This search looks for the biaxial strain in the (0001) plane that brings the band gap of ZnS (wurtzite) to 3.24 eV within 0.01 eV. All runs use HSE03 in VASP. The crystal structures used here had been relaxed beforehand with PBEsol. The available settings are -0.8, 0, +0.8 and +1.6 %, and runs at settings in between are not possible.

The search begins at 0 %, which gives 3.32 eV. That is too high, and one run does not show which way to go, so a second run follows at +0.8 %. It gives 3.31 eV. Next comes +1.6 %, further along the same direction, because the last step was too small. The result is 3.24 eV. That is close enough to 3.24 eV, and the search stops after three runs.